Search of crystals of three elements for a specified value of density

Among 11 crystals of three elements, which one has a density of 5.60 g/cm³, to within 0.20 g/cm³? Candidates are calculated one after the other with vdW-DF in SIESTA.

The known values of mean atomic mass for the candidates are given below.

```
candidate  structure  mean atomic mass (u)
Nb4CN3          Cmmm                  53.2
Zr2N2O        I4/mmm                  45.3
WMoO6           P4mm                  47.0
Ba2HfO4       I4/mmm                  73.9
YTaO4           P2/c                  55.6
Rb2SiF6        Fm-3m                  34.8
ZrTiO4          Cmmm                  33.8
NbAl3Ni2      P4/mmm                  48.5
AlBN2          P-3m1                  16.5
TiTaO4        Pmn2_1                  48.8
ZrHf4N5       I4/mmm                  87.5
```

For crystals of three elements, previous results indicate that the density is mostly higher where the mean atomic mass is higher. The next candidate is chosen on this basis.

Starting with TiTaO4, the result obtained is 6.89 g/cm³.

The value lies above the target. The search therefore moves to Rb2SiF6, whose mean atomic mass of 34.8 u is lower, and obtains 3.40 g/cm³.

From the last two results, a linear estimate indicates a mean atomic mass of approximately 43.6 u. The next candidate is therefore Zr2N2O (45.3 u), with the result 4.07 g/cm³.

This is too low, so a crystal with a higher mean atomic mass is chosen next: NbAl3Ni2, with a mean atomic mass of 48.5 u. It gives 5.69 g/cm³.

This crystal is therefore the one sought, and the search ends after four runs.